We seek the biaxial strain in the (0001) plane for which the in-plane stress of GaBP2 (P3m1) equals -2.24 GPa within 0.40 GPa. The calculations are done with PBEsol using Quantum ESPRESSO 7.5. Only the settings -1.6, -0.8, +0.8 and +1.6 % were available for the runs.

The first run, at +0.8 %, gives 2.06 GPa. The value obtained so far is too high. Since more stretching needs more tensile stress, the search moves to -0.8 %. This run gives -2.12 GPa. This value meets the target of -2.24 GPa within the tolerance. The search is complete.